## Locating the biaxial strain in the (100) plane that sets the strain normal to the plane of ReSb4 (P-1)

The question was at which biaxial strain in the (100) plane the strain normal to the plane of ReSb4 (P-1) comes to -0.54 %, within 0.06 %. We answered it with PET-OMat-S calculations in UPET. The accessible settings are restricted to -1, -0.5, +0.5 and +1 %.

The initial run at -1 % resulted in 0.60 %. So far the result is too high. It is known that a crystal that is stretched in a plane usually gets thinner across it. The search therefore moves to +0.5 %. There the value is -0.26 %. The last two runs define a straight line that meets the target at roughly +0.99 %. The nearest setting we could use was +1 %, and it gave -0.53 %. This meets the tolerance. In total, the search required three runs.